## Finding the pressure at which MgZnAsF (P3m1) reaches a given density

Which pressure gives MgZnAsF (P3m1) a density of 4.16 g/cm³, within 0.02 g/cm³? Runs with PBEsol in VASP 6.6.1 settle the question. Calculations are available only at the following settings: 0, 2, 4 and 6 GPa.

Starting at 0 GPa, the value comes out as 3.75 g/cm³. The result is too low, and because pressure raises the density, the next setting is 4 GPa. It yields 4.05 g/cm³. By a linear estimate, the target lies at about 5.5 GPa. The next run uses the nearest available setting, 6 GPa, and gives 4.17 g/cm³. The result meets the target of 4.16 g/cm³ within the tolerance, so no further run is needed. The search took three runs.